**Pressure and the Poisson's ratio of Al2Cu (I4/mcm)**

At which pressure does the Poisson's ratio of Al2Cu (I4/mcm) reach 0.3267, within 0.0005? Calculations with PBEsol in VASP answer this question. At present, runs can be set up at 0, 1.5, 3 and 6 GPa only.

At 0 GPa, the first run gives 0.3238.

Because the opening run already used the outermost setting and came out too low, the search could move in one direction only. The next run used 3 GPa, with the result 0.3292.

A straight line through the last two runs reaches the target at about 1.6 GPa. The nearest available setting is 1.5 GPa, which gives 0.3269.

The target of 0.3267 is met within the tolerance, and no further runs are needed.